Which of 13 crystals that contain arsenic has an effective hole mass of 0.17 mₑ, within 0.02 mₑ? I calculate the effective hole mass candidate by candidate with PBE in SIESTA.

For each candidate the band gap is available from earlier calculations and is listed here.

```
candidate           band gap (eV)
AlIn2AsP2 (P3m1)             0.51
K2CuAs (Cmcm)                1.12
Ga4AsP3 (Amm2)               1.09
Al2Ga2AsP3 (Pm)              1.24
Al5Ga2InAs6P2 (Pm)           1.15
Al6Sb4AsP (C222)             0.93
Ga4As3P (P-43m)              0.48
Al3GaSb3As (Cm)              0.33
Al3GaSb2As2 (Fmm2)           0.55
Al2Ga5As5P2 (R3m)            0.65
CsLu2AsC (P4mm)              0.76
Al6BiSbAs4 (C222)            0.81
Ga3AlAs4 (Pmm2)              0.56
```

Guide for the search: among crystals that contain arsenic, earlier results show that a larger band gap mostly comes with a larger effective hole mass. I start with Al2Ga2AsP3. Its effective hole mass comes out as 0.29 mₑ. The value is above the target. I move to Al5Ga2InAs6P2, whose band gap is smaller (1.15 eV), and obtain 0.29 mₑ. Since the result exceeds the target, I choose Ga4AsP3, with a smaller band gap of 1.09 eV. It yields 0.17 mₑ. The result is close enough to 0.17 mₑ, so this crystal is my answer.